Finding the biaxial strain in the (110) plane at which BAsO4 (I-4) reached the band gap we wanted

The question was at which biaxial strain in the (110) plane the band gap of BAsO4 (I-4) would reach 4.275 eV, within 0.005 eV, and we answered it with PBEsol calculations in VASP. Only the settings 0, +1, +2 and +3 % are admissible for the calculations.

We started at +1 % and got 4.359 eV. The value so far was too high. One point could not tell us the direction, so a second run at 0 % was needed, and it gave 4.381 eV. The result moved away from the target, so +3 %, on the other side, came next. It gave 4.277 eV. That fell inside the tolerance, and we were done after three runs.